At which biaxial strain in the (111) plane does the Fermi velocity of Al (fcc) come to 14.90 ×10⁵ m/s, to within 0.01 ×10⁵ m/s? We answer this question with PBE calculations in FLEUR. Before these calculations, the structures were relaxed with a different method, PBEsol. The admissible settings for a run are -0.8, 0, +0.8 and +1.6 %. No other values can be treated.

At +1.6 %, the initial run gives 14.82 ×10⁵ m/s. The first run was placed at one end of the range of settings, and its result came out too low. Only settings on one side are left to try, so the search moves to 0 %, which gives 14.97 ×10⁵ m/s. A linear estimate from the last two results places the target near +0.75 %. We therefore run at +0.8 %, the nearest setting available, and obtain 14.90 ×10⁵ m/s. With 14.90 ×10⁵ m/s at +0.8 %, the target is met. The search required three runs.